Strain along [001] under uniaxial stress and the mean nearest-neighbour distance of SnPb4Se5 (I4/mmm)

Calculations with PET-OMAD-S in UPET 0.3.1 show at which strain along [001] under uniaxial stress the mean nearest-neighbour distance of SnPb4Se5 (I4/mmm) comes to 3.0256 Å, within 0.0020 Å. Only the settings -1.6, -0.8, 0, +0.8 and +1.6 % are available for runs.

The first run, at 0 %, gives 3.0169 Å. The current result is too low. Because stretching a crystal usually moves its atoms apart, the search turned to +1.6 %, which gave 3.0305 Å. The last two runs suggest, on a straight line, about +1.02 %. So the next run is at +0.8 %, the nearest setting. It gives 3.0253 Å. This is within the tolerance, and the search ends.

The table shows the full set of runs in their original order.

```
strain (%),mean nearest-neighbour distance (Å)
0,3.0169
1.6,3.0305
0.8,3.0253
```